**Tuning the electron affinity of GaTe (P6_3/mmc) through the number of layers**

This section searches for the number of layers at which GaTe (P6_3/mmc) has an electron affinity of 4.248 eV, within 0.020 eV. The runs use PBE+D3 in CP2K 2026.2. Before these calculations, the crystal structures had been relaxed with PBE+D3(BJ). Results are available for 1, 2, 3 and 4 layers, and nowhere in between.

Starting at 2 layers gives a value of 4.078 eV.

Too low so far. A single point cannot tell which way the value moves, so another run is made at 1 layer, giving 3.798 eV.

Since the result moved in the wrong direction, 3 layers, on the other side, is tried next and gives 4.188 eV.

Since the direction was right but the step too small, 4 layers comes next, with 4.241 eV.

Since this lies within the tolerance of the target, no further runs are needed.